**Selecting from crystals that contain zinc by volume per atom**

Which of 14 crystals that contain zinc reaches a volume per atom of 19.871 Å³, within 0.400 Å³? We answer this with HSE06 in VASP 6.6.1, calculating one candidate at a time. We already know the mean atomic mass of every candidate, as the following table shows.

| candidate | structure | mean atomic mass (u) |
|---|---|---|
| Zn2GeSnP4 | I-4 | 56 |
| Zn6Te5S | P31m | 89 |
| ZnS | P3m1 | 49 |
| ZnBeGeSnP4 | Aem2 | 49 |
| ZnTe | zinc blende | 96 |
| ZnPbTe2 | P-4m2 | 132 |
| Mg2ZnAl3Sb3Te3 | Cm | 79 |
| ZnHgSeS | P3m1 | 94 |
| ZnInCdCuS4 | I-4 | 61 |
| MgZn3Se4 | P-4m2 | 67 |
| ZnAg2SiTe4 | I-4 | 102 |
| ZnIn2Se4 | P-42m | 87 |
| Zn2GaAgS4 | I-42m | 55 |
| ZnSnO3 | I4/mcm | 46 |

Among crystals that contain zinc, a higher mean atomic mass mostly goes with a larger volume per atom, according to earlier results. The search uses this to pick candidates.

1. First, we calculate ZnInCdCuS4 and obtain 21.934 Å³.
2. Too high, so we choose Zn2GaAgS4, whose mean atomic mass is lower at 55 u. Its result is 20.777 Å³.
3. Since the value is too high, we move to a lower mean atomic mass and calculate ZnS (49 u), which yields 20.007 Å³.

The result falls within the tolerance of the target, so this crystal is the one sought, found after three runs.